## Search over thickness of a film with (110) faces for a chosen minimum direct gap of CdO (zinc blende)

At which thickness of a film with (110) faces does the minimum direct gap of CdO (zinc blende) come to 0.55 eV, within 0.02 eV? The search answers this with PBE calculations in GPAW 26.7.0. Calculations are available only at 5.5, 7.3, 9.1 and 10.9 Å.

The search starts at 10.9 Å. The result is 0.47 eV.

The first run used an extreme setting. Its value was too low. Only settings on one side remain. The next run uses 9.1 Å. It gives 0.55 eV. This value is close enough to the target. The search is complete.